Search over pressure for a chosen volume per atom of TaAsTe4 (Cmmm)

I want the pressure that brings the volume per atom of TaAsTe4 (Cmmm) to 29.8 Å³, within 0.1 Å³, and I find it through MACE-MPA-0 calculations in MACE. The workflow only runs at a fixed set of settings, so I can choose among 0, 0.5, 1 and 2 GPa and no other values.

My first run is at 0 GPa and gives 30.4 Å³.

At this point the result was too high. It is known that pressure lowers the volume per atom, so the next run used 1 GPa and gave 29.8 Å³.

With that, the target is met and no further runs are needed.